Finding which of the 10 crystals that contain cadmium has a band gap of 2.50 eV, within 0.06 eV, meant calculating the candidates one after the other, which I did with PBE+U in GPAW. The crystal structures themselves had been relaxed beforehand with PBE. Below is a table of the candidates with their mean atomic mass, known in advance.

```
candidate	structure	mean atomic mass (u)
Cd3HgO4	Pm-3m	75.2
CdCo2Sb2P6O24	R-3	29.8
ZnCd2SnO4	Pmm2	59.1
CaCdFe4O8	R3m	36.0
MgCd5O6	Cm	56.9
MnCd3O4	P4/mmm	57.0
CdFeCoSb2P6O24	R3	29.7
Cd2As2O7	C2/m	44.2
CdFe2Sb2P6O24	R-3	29.6
CdCuW2O8	P2	56.0
```

The choice was guided by earlier results for crystals that contain cadmium, where those with a higher mean atomic mass mostly have a smaller band gap.

For Cd2As2O7, the first one I calculated, the result was 1.50 eV. Being too low, the result pointed to a crystal with a lower mean atomic mass. That was CdFe2Sb2P6O24, at 29.6 u, with a result of 2.49 eV. This is therefore the crystal the search was meant to find, reached after two runs.